**Crystals of two elements: selection by refractive index**

The aim is to find, among 12 crystals of two elements, one with a refractive index of 1.567 to within 0.020. Candidates are calculated one after another using PBE+D3(BJ) in Quantum ESPRESSO.

Each candidate's band gap, from earlier calculations, appears in the table below.

```
candidate	structure	band gap (eV)
MgCl2	Pmma	4.4
BaCl2	Pnma	5.1
CaF2	fluorite	7.3
CsCl	rock salt	5.0
CsI	rock salt	4.0
AlN	zinc blende	3.3
NaCl	rock salt	5.2
MgCl2	P-4m2	5.0
AlP	zinc blende	1.6
CdBr2	R-3m	2.7
CsBr	rock salt	4.4
CsF	rock salt	5.4
```

For crystals of two elements, earlier results indicate that the refractive index is mostly lower where the band gap is larger. This trend guides the choice.

The search starts with CsBr, whose refractive index is found to be 1.606. A larger band gap is needed after this high result, and CsCl, at 5.0 eV, is calculated next, giving 1.558. That crystal meets the target of 1.567, and the search stops here.